Using MACE with MACE-MPA-0, we search for the biaxial strain in the (001) plane that brings the density of HfTiV2O8 (P2) to 5.16 g/cm³ within 0.01 g/cm³. The accessible settings are restricted to -1.6, -0.8, 0, +0.8 and +1.6 %.

A first calculation at 0 % returns 5.12 g/cm³.
-1.6 % is chosen next because the value is too low and stretching a crystal usually lowers its density. This run gives 5.18 g/cm³.
A straight line through the last two runs reaches the target at about -1.07 %. The nearest available setting, -0.8 %, gives 5.15 g/cm³.
The search is complete after three runs, since this value matches the target within the tolerance.